For Sn2TeS3 (C2), the aim is a minimum direct gap of 1.24 eV, within 0.02 eV, and the quantity to be varied is the pressure. The calculations were carried out at the PBE+D3(BJ) level in GPAW 26.7.0. Structural relaxation had been carried out in advance with r2SCAN. Calculations are, however, available only at 0, 0.5, 1 and 1.5 GPa, so the answer must be drawn from these settings alone.

At 0 GPa, the calculation yields 1.56 eV. 0.5 GPa is taken next, because the first run, made at the outermost setting, returned a value that was too high and so left only one direction open. The value at 0.5 GPa is 1.45 eV. Taking the last two results to lie on a straight line gives an estimate of about 1.45 GPa, and the run is made at the nearest available setting, 1.5 GPa. It gives 1.25 eV. The target of 1.24 eV is thereby met to within the tolerance, and the search stops here.